In this example, the biaxial strain in the (0001) plane is sought at which the in-plane stress of InGaZnO4 (R3m) reaches 4.0 GPa, within 0.5 GPa. The question is answered by calculations with r2SCAN+rVV10 in the unnamed code. For this question, the settings at which runs can be carried out are -1.6, -0.8, +0.8 and +1.6 %, and no others.

First, the calculation is run at +0.8 %, giving 2.3 GPa. So far the result is too low. It is known that more stretching needs more tensile stress. Accordingly, +1.6 % is tried next, and 4.3 GPa is obtained. This is within the tolerance, so the search is complete.